### Finding the right pressure for a chosen mean nearest-neighbour distance in Te (Pm-3m)

We look for the pressure that gives Te (Pm-3m) a mean nearest-neighbour distance of 3.0990 Å, within 0.0030 Å. Each run is an LDA calculation in GPAW 26.7.0. Runs were possible at a fixed set of settings only. These were 0, 1.5, 3 and 4.5 GPa.

A first calculation at 0 GPa gives 3.1214 Å.

The search tries 1.5 GPa next and gets 3.0981 Å. The reason for this choice is simple. The value was too high, and pressure usually brings the atoms closer together. The value is within the tolerance. No further runs are needed.